The aim is to find, among 14 crystals that contain magnesium, one with a formation energy of -2.924 eV/atom, to within 0.100 eV/atom. Candidates are calculated one after another with MACE-MPA-0, using MACE.

The volume per atom of each candidate is known from earlier calculations:

| candidate | structure | volume per atom (Å³) |
|---|---|---|
| MgZn4O5 | P3m1 | 12.359 |
| MgZn3Se4 | Pm | 24.634 |
| Li6MgCl8 | Fm-3m | 18.669 |
| MgZn3S4 | P3m1 | 20.976 |
| MgAl2O4 | R3m | 9.664 |
| MgGeP2 | I-42d | 22.316 |
| BaMgC2O6 | R-3m | 12.771 |
| Mg2AlInP2O10 | P2_1 | 13.702 |
| La2MgCu | P4/mmm | 27.384 |
| Sr3CaMg8 | P3m1 | 30.660 |
| MgTi2O4 | Cmcm | 10.093 |
| MgCdSi2As4 | I-4 | 24.404 |
| Mg3Ag | Immm | 20.394 |
| DyMg2 | P6_3/mmc | 26.357 |

In previous results for crystals that contain magnesium, the formation energy is mostly higher when the volume per atom is larger. That trend guides which candidate to try. For Mg3Ag, the first candidate, the result is -0.106 eV/atom. Too high, so a smaller volume per atom is wanted next. MgAl2O4, with 9.664 Å³, gives -3.082 eV/atom. A straight line through the last two results puts the target at a volume per atom of about 10.234 Å³. Of the crystals left, MgTi2O4 comes nearest, at 10.093 Å³, and gives -2.950 eV/atom. That matches the target -2.924 eV/atom within the tolerance, and the search ends after three runs.